For Sr2HfTiO6 (P4/mmm), what pressure gives a volume per atom of 12.27 Å³ within 0.04 Å³? Calculations with PBEsol, done in VASP, will tell us. Only a fixed set of settings is available for the runs, namely 0, 4, 8 and 12 GPa.

We begin at 4 GPa and obtain 12.51 Å³. The result so far is too high. Since pressure lowers the volume per atom, the next setting should lie on the side that corrects this, so we ran 12 GPa, which gave 12.05 Å³.

From a linear estimate based on the last two runs, about 8.2 GPa should reach the target. The closest setting available is 8 GPa, giving 12.27 Å³. That is close enough to the target of 12.27 Å³, and no further runs were needed. In total the search took three runs.